Determining the biaxial strain in the (110) plane that yields a target in-plane stress in BaSrHf2O6 (P4/mmm)

This section seeks the biaxial strain in the (110) plane for which BaSrHf2O6 (P4/mmm) attains an in-plane stress of 2.94 GPa, allowing a deviation of 0.60 GPa. The in-plane stress is calculated with PBEsol using VASP 6.6.1. Runs were possible at -1.6, -0.8, +0.8 and +1.6 % only, and the discussion below is confined to these settings.

Beginning at -0.8 %, the first run returns -2.88 GPa.

At +0.8 %, the calculation gives 2.64 GPa. This setting was selected because the preceding value was too low and because more stretching needs more tensile stress.

This is sufficiently close to the target value of 2.94 GPa, and the search ends here.